**Lattice parameter b of Ga4TeSeS2 (single layer) as a function of share of Ga replaced by Al**

Target: a lattice parameter b of 6.4748 Å for Ga4TeSeS2 (single layer), to within 0.0030 Å. Variable: share of Ga replaced by Al. Calculations: PBEsol, GPAW 26.7.0. Calculations are available only at 0, 25, 50, 75 and 100 %.

Starting at 75 %, the value obtained is 6.4283 Å. The result lies below the target. To find out which way the value moves, a run at 100 % is made, giving 6.4134 Å. The value moved away from the target. A run at 50 %, on the opposite side, gives 6.4564 Å. By a linear estimate from the two latest runs, the target lies at about 29 %. The run is made at 25 %, the nearest possible setting, and gives 6.4612 Å. A further step in the same direction, to 0 %, gives 6.4752 Å. This meets the target within the tolerance. No further runs were made.